This search looks for the strain along [100] under uniaxial stress at which the density of Al2In2Sb2AsP (Pmm2) hits 4.56 g/cm³ to within 0.01 g/cm³, using PBE as implemented in CP2K 2026.2. Only -4.5, -3, -1.5 and 0 % are available as settings for a run.

The first run, at 0 %, gives 4.53 g/cm³.

The current result is too low. It helps to recall that stretching a crystal usually lowers its density. Following that, we moved to -1.5 %, with a result of 4.56 g/cm³. That is close enough to 4.56 g/cm³ to count, so the search ends after two runs.